Which of 8 crystals of three elements has a band gap of 1.1 eV, within 0.1 eV? We calculate the band gap one candidate at a time with LDA+SOC in the unnamed plane-wave code.

Already known for all candidates is the mean atomic mass, shown below.

```json
[
  {"candidate": "BaSnO3 (cubic perovskite)", "mean atomic mass (u)": 60.81},
  {"candidate": "CsPbI3 (cubic perovskite)", "mean atomic mass (u)": 144.16},
  {"candidate": "BaZrO3 (cubic perovskite)", "mean atomic mass (u)": 55.31},
  {"candidate": "CsPbCl3 (cubic perovskite)", "mean atomic mass (u)": 89.29},
  {"candidate": "TlCdF3 (cubic perovskite)", "mean atomic mass (u)": 74.76},
  {"candidate": "CsPbBr3 (cubic perovskite)", "mean atomic mass (u)": 115.96},
  {"candidate": "RbZnF3 (cubic perovskite)", "mean atomic mass (u)": 41.57},
  {"candidate": "LiInTe2 (chalcopyrite)", "mean atomic mass (u)": 94.24}
]
```

Earlier results for crystals of three elements show that a higher mean atomic mass mostly goes with a smaller band gap, which guides the choice.

For BaZrO3, the first candidate, the band gap is 3.1 eV. Too high. A higher mean atomic mass is needed, so LiInTe2 (mean atomic mass 94.24 u) is calculated, giving 1.1 eV. With this result, the crystal matching 1.1 eV is found.